Out of 9 crystals of space group P1 that contain nitrogen, we want one whose static permittivity comes to 10.0, with a tolerance of 0.1. The static permittivity is computed with PBE in the unnamed plane-wave code, one candidate after another.

We start from the band gap of each candidate, which earlier calculations provide. The table shows the values.

| candidate | band gap (eV) |
|---|---|
| Y2Al2GaInN6 | 2.29 |
| SiGe4SnN8 | 1.35 |
| Al3Ga2InN6 | 2.23 |
| Si9Ge3N16 | 3.73 |
| Al3GaIn2N6 | 1.87 |
| Zn4Si3GeN8 | 2.59 |
| Zn4SiGe2SnN8 | 1.54 |
| Zn4SiGe3N8 | 1.83 |
| Y2AlGa2InN6 | 2.11 |

For crystals of space group P1 that contain nitrogen, earlier results suggest that the band gap and the static permittivity move in opposite directions: a larger band gap mostly means a lower static permittivity. The choice of candidate follows this rule.

The first candidate is Y2AlGa2InN6, and its static permittivity comes out as 13.2. That is too high, so we move to a crystal with a larger band gap: Si9Ge3N16, at 3.73 eV. It gives 8.6. To bring the result up, we choose Zn4Si3GeN8, whose band gap of 2.59 eV is smaller. Its result is 10.0. That matches the target within the tolerance, and the search ends with this crystal.